Search among crystals that contain silicon for a given minimum direct gap

Task: find, among 11 crystals that contain silicon, a crystal whose minimum direct gap is 1.52 eV (tolerance 0.20 eV). Method: revPBE, program: SIESTA 5.4.2, one candidate per run. The candidates, with their known mean atomic mass:

```
candidate  structure  mean atomic mass (u)
Si3N4          I-43d                    20
HfSi2O6         C222                    37
HfCdSi2O7         C2                    42
CdSi2SnO7         C2                    36
Si3GeO8         P2/m                    24
SiO2        I4_1/amd                    20
SiGeO4            Cc                    27
Si2Ge          P-3m1                    43
Hf2SiPbO8      I-4m2                    60
Zr3SiO8         R-3m                    36
SiSn        wurtzite                    73
```

Among crystals that contain silicon, a higher mean atomic mass has mostly gone with a smaller minimum direct gap in earlier results. The search uses this as a guide.

1. HfCdSi2O7 is calculated first and gives 3.70 eV.
2. The last result is too high, so the next candidate has a higher mean atomic mass: SiSn, with 73 u. It gives 0.15 eV.
3. A line through the last two points meets the target at a mean atomic mass of about 61 u. Hf2SiPbO8, with 60 u, lies closest and yields 1.65 eV.

The tolerance is met, and the search ends with this crystal.